Among 13 crystals that contain molybdenum, we seek one with a formation energy of -0.83 eV/atom within 0.09 eV/atom. The formation energy is calculated for one candidate at a time with r2SCAN in the unnamed plane-wave code. The mean nearest-neighbour distance of each candidate, known from earlier calculations, is listed below.

\begin{tabular}{lr}
\hline
candidate & mean nearest-neighbour distance (Å) \\
\hline
Ti4Mo3N7 (C2/m) & 2.086 \\
ZrTi2Mo3N6 (P3m1) & 2.142 \\
TiMoC2 (P4/mmm) & 2.158 \\
AlRu2Mo3 (P4/mmm) & 2.706 \\
GaMo2C (P6\_3/mmc) & 2.273 \\
MoSb (WC type) & 2.728 \\
TiMoCN (R3m) & 2.121 \\
AlMoO4 (Cmmm) & 1.895 \\
HfMoSi (P-62m) & 2.622 \\
NbMo3O8 (P2/m) & 1.999 \\
VMoSiGe3 (Cm) & 2.618 \\
Ti4Mo4C5 (Cm) & 2.091 \\
Ta2WMo3 (P4/mmm) & 2.758 \\
\hline
\end{tabular}

For crystals that contain molybdenum, prior data suggest that the mean nearest-neighbour distance and the formation energy rise together: a larger mean nearest-neighbour distance mostly coincides with a higher formation energy. This relation is used to guide the search.

The first candidate is Ta2WMo3, with a calculated formation energy of -0.16 eV/atom. The value lies above the target. The next candidate, VMoSiGe3, has a smaller mean nearest-neighbour distance of 2.618 Å and gives -0.15 eV/atom. Contrary to the rule of thumb, VMoSiGe3 moved the result away from the target. Evidently the mean nearest-neighbour distance does not account for everything, and the search goes on. With the result too high, GaMo2C is selected for its smaller mean nearest-neighbour distance (2.273 Å). Its calculated value is -0.16 eV/atom. This result is too high, so a crystal with a smaller mean nearest-neighbour distance is chosen next: NbMo3O8, with a mean nearest-neighbour distance of 1.999 Å. It gives -2.22 eV/atom. A linear estimate from the two most recent results suggests a mean nearest-neighbour distance of approximately 2.184 Å. The nearest remaining candidate is TiMoC2, with 2.158 Å, which yields -0.55 eV/atom. Drawing a straight line through the last two points, the target corresponds to a mean nearest-neighbour distance near 2.131 Å. Of those left, TiMoCN is closest at 2.121 Å, and its result is -0.86 eV/atom. This identifies the crystal sought, and no further candidates need to be examined.